We look for the biaxial strain in the (0001) plane that brings the volume per atom of Al2AsP (P3m1) to 22.70 Å³, within 0.07 Å³, calculating each setting with PBE in GPAW. We can only run the calculations at 0, +1, +2 and +3 %.

We start at 0 % and get 22.21 Å³. The current value is too low. From physics, stretching a crystal usually gives it more volume. That points us to +1 %, and the run gives 22.55 Å³. The step helped but was too small. A run further along, at +3 %, gives 23.25 Å³. The results at +1 % and +3 % enclose the target. Next comes +2 %, between them, which gives 22.90 Å³. The search stops here. The results for +1 % and +2 %, adjacent settings, enclose the target of 22.70 Å³, but neither is close enough. We record +1 %, with 22.55 Å³, as the closest, and estimate by linear interpolation that the target would be reached at about +1.4 %.